The task is to find the strain along [0001] under uniaxial stress giving MgSnAs2 (R3m) a density of 4.308 g/cm³, to within 0.007 g/cm³. Runs are done with MACE-MPA-0 in MACE. The available settings are limited to -3, -1.5, 0, +1.5 and +3 %.

The first run, at 0 %, gives 4.237 g/cm³.

The value so far is too low. Since stretching a crystal usually lowers its density, the next run used -3 %, which gave 4.306 g/cm³. The result meets the target of 4.308 g/cm³ within tolerance, and the search is complete.